The task is to find the biaxial strain in the (010) plane at which AlGaPN (Cm) has a minimum direct gap of 1.08 eV, to within 0.01 eV, using calculations with HSE06@PBE in GPAW. Before these calculations, all structures were relaxed with a different method, PBEsol. Keep in mind that runs are available only at -3, -2, -1 and 0 %, so the answer has to be one of these values.

A first run at 0 % gives a value of 1.02 eV. Run one took an extreme setting and fell short. Settings on one side are all that is left. Trying -2 % gives 1.14 eV.

A straight line through the last two runs reaches the target at about -1.0 %. The nearest available setting is -1 %, and it gives 1.08 eV. Since the value now falls within the tolerance, no further runs are needed, and the search finishes after three runs.